# SiC (P6_3mc): finding the strain along [0001] under uniaxial stress that gives the wanted density

At what strain along [0001] under uniaxial stress does the density of SiC (P6_3mc) come to 3.10 g/cm³ within 0.01 g/cm³? I determined this with PET-OMat-S calculations in UPET. The available runs cover -1.5, 0, +1.5 and +3 % and nothing in between.

At 0 % the result is 3.17 g/cm³. At this point the value was too high, and it is known that stretching a crystal usually lowers its density. Following that, I tried +3 %, which gave 3.10 g/cm³. With 3.10 g/cm³ at +3 %, the target is met after two runs.